Calculations with PBEsol in VASP 6.6.1 were used to find the pressure at which the Grüneisen parameter of ZnCu (CsCl type) came to 2.213, to within 0.010. Runs were available for 0, 2.5, 5 and 10 GPa, and only for these.

Starting at 0 GPa, the calculation returned 2.288. With the first run at the end of the range and its value too high, only one direction was left to search. The run at 2.5 GPa followed and returned 2.214. Since this met the target within the tolerance, the search was complete after two runs.